Strain along the line at right angles to a shortest lattice vector under uniaxial stress as a control on the mean nearest-neighbour distance of GaSe (single layer)

Which strain along the line at right angles to a shortest lattice vector under uniaxial stress gives GaSe (single layer) a mean nearest-neighbour distance of 2.4912 Å, within 0.0004 Å? We answer this with PBE calculations in GPAW. The answer has to come from a fixed set of settings, because runs are possible only at -3, -1.5, 0, +1.5 and +3 %.

We start with 0 % and obtain 2.4886 Å. So far the result is too low. We know that stretching a crystal usually moves its atoms apart. This points us to +1.5 %, and the run there gives 2.4904 Å. We are moving toward the target, but too slowly. A run further on, at +3 %, gives 2.4923 Å. The search ends without a match. Between the neighbouring settings +1.5 % and +3 % the result crosses 2.4912 Å, yet both miss the tolerance. +1.5 % gives the nearest value, 2.4904 Å, and the crossing lies at about +2.1 % by linear interpolation.